We calculate the surface energy of 12 films with (11-20) faces one after the other with PET-OMAD-S in UPET 0.3.1, until a value lies within 0.1 J/m² of 3.1 J/m².

The table below lists the mean nearest-neighbour distance of every candidate, taken from earlier calculations.

\begin{tabular}{lrrr}
\hline
candidate & crystal structure & film & mean nearest-neighbour distance (Å) \\
\hline
Al2GaSb3(11-20) & P3m1 & 8.8 Å & 2.65 \\
Cd2HgTe2Se(11-20) & P3m1 & 9.0 Å & 2.69 \\
NbN(11-20) & NiAs type & 4.4 Å & 2.03 \\
TaNbN2(11-20) & P-6m2 & 7.3 Å & 2.12 \\
MgGeSb2(11-20) & P3m1 & 6.6 Å & 2.65 \\
AlGaAsP(11-20) & P3m1 & 9.8 Å & 2.37 \\
SrMg2N2(11-20) & P-3m1 & 5.5 Å & 2.19 \\
MoP(11-20) & WC type & 6.4 Å & 2.40 \\
CdSn2As2(11-20) & R-3m & 4.0 Å & 2.62 \\
Be3HgSe2S2(11-20) & R3m & 5.5 Å & 2.15 \\
RuMo(11-20) & WC type & 6.8 Å & 2.58 \\
Nb2WCN2(11-20) & P3m1 & 7.4 Å & 2.10 \\
\hline
\end{tabular}

For films with (11-20) faces, earlier results indicate that the surface energy is mostly lower where the mean nearest-neighbour distance is larger. The choice of candidates follows this trend.

Candidate 1, CdSn2As2(11-20), yields 0.5 J/m².

Since the value is below the target, the next candidate has a smaller mean nearest-neighbour distance: Nb2WCN2(11-20) at 2.10 Å, giving 3.1 J/m².

This crystal fits the requirement within the tolerance, which completes the search after two runs.